### Finding the pressure that gives WMoO6 (Cmm2) the wanted band gap

For WMoO6 (Cmm2), we want the pressure at which its band gap equals 0.935 eV within 0.007 eV. Runs with PBE in CP2K 2026.2 settle this. Only the settings 0, 3, 6 and 9 GPa were available for the calculations.

At 0 GPa, the first calculation gives 1.069 eV. Our first run used the outermost setting there is, and the value it gave is too high. That leaves just one side to explore, so we move on to 3 GPa, which yields 1.022 eV. Drawing a straight line through the last two results, we expect the target at about 8.6 GPa. The nearest setting we can use is 9 GPa. It gives 0.934 eV. That is close enough to the target of 0.935 eV, and the search stops after three runs.